The question to be answered is at which shear strain between [1-100] and [0001] the mean nearest-neighbour distance of Al5InN6 (P-3m1) reaches 2.0248 Å, within 0.0020 Å. It is answered by calculations with LDA in GPAW 26.7.0. It is assumed that runs are possible at 0, +1.8, +3.6 and +5.4 % and at no other settings.

The search is begun at 0 %, where 2.0450 Å is found. The value from the first run, made at a limiting setting, is too high. The search is thus confined to one side, and +3.6 % is tried next, giving 2.0295 Å. If the last two points are joined by a straight line, the target is met at roughly +4.7 %. At +5.4 %, the nearest setting that can be used, the result is 2.0219 Å. The search is ended without success. Although 2.0248 Å is bracketed by the results for +3.6 % and +5.4 %, both lie outside the tolerance. The best available setting is +5.4 %, with 2.0219 Å, while interpolation suggests that the target would be reached at about +4.7 %.